The search covers 15 films that contain zinc. The goal is an electron affinity of 3.516 eV, within 0.100 eV. One by one, candidates get a PBEsol calculation in GPAW 26.7.0.

For each candidate, the mean nearest-neighbour distance comes from earlier calculations. They are listed here.

| candidate | crystal structure | film | mean nearest-neighbour distance (Å) |
|---|---|---|---|
| Zn3Se2O(10-10) | – | 10 Å, O at the surface | 2.1884 |
| ZnCdHgTe3(100) | Imm2 | 6.7 Å | 2.6893 |
| BaZnAsF(100) | P4/nmm | 8.4 Å | 2.5029 |
| Zn3TeSeS(11-20) | P3m1 | 8.1 Å | 2.3713 |
| BaZnSO(100) | Cmcm | 3.9 Å | 2.1451 |
| MgZn2CdO4(010) | Amm2 | 7.9 Å | 1.9081 |
| ZnSnO3(0001) | R-3 | 14.0 Å | 1.9927 |
| Zn2AsI(11-20) | P3m1 | 4.2 Å | 2.4150 |
| ZnSiP2(11-20) | R3m | 7.6 Å | 2.2260 |
| MgZn3O4(010) | Amm2 | 7.8 Å | 1.8839 |
| Zn2CdSeS2(100) | I-4m2 | 5.9 Å | 2.3464 |
| Zn2TeS(11-20) | R3m | 8.1 Å | 2.3565 |
| Zn2HgTe3(11-20) | P3m1 | 6.6 Å | 2.6186 |
| KZnP(11-20) | P6_3/mmc | 4.0 Å | 2.5349 |
| ZnCdNCl(11-20) | R3m | 6.9 Å | 2.0652 |

A rule of thumb guides the next pick. In earlier results for films that contain zinc, those with a larger mean nearest-neighbour distance mostly have a smaller electron affinity.

1. The first candidate is ZnSnO3(0001). Its electron affinity comes out at 5.057 eV.
2. Too high. Zn2CdSeS2(100) has a larger mean nearest-neighbour distance, namely 2.3464 Å, so it comes next. It gives 3.875 eV.
3. Draw a straight line through the last two points. It reaches the target at a mean nearest-neighbour distance of roughly 2.4538 Å. Zn2AsI(11-20), at 2.4150 Å, is the closest match left. It gives 3.076 eV.
4. A linear estimate points to a mean nearest-neighbour distance near 2.3772 Å. The nearest remaining candidate is Zn3TeSeS(11-20), with 2.3713 Å. Its result is 3.655 eV.

The search has not found the crystal it was after. Its mean nearest-neighbour distance should be between 2.3713 Å and 2.4150 Å, judging by the results so far and by the rule that steered the search. None of the candidates not yet tried lies there. The nearest result was for Zn3TeSeS(11-20), at 3.655 eV.